The goal is a maximum zone-centre phonon frequency without LO shift of 426.4 cm⁻¹ for LiCuS (half-Heusler), give or take 4.0 cm⁻¹. The question is what pressure gets there. We use r2SCAN+D3(BJ) calculations in the unnamed code to find out. Runs were possible at a fixed set of settings only. These were 0, 4, 8 and 12 GPa.

The first run is at 0 GPa. It gives 397.4 cm⁻¹. With 4 GPa, the value is 427.1 cm⁻¹. This setting comes next because the first run, at one end of the range, gave a value that was too low. Only one side was left to try. The target is reached, and the search ends after two runs.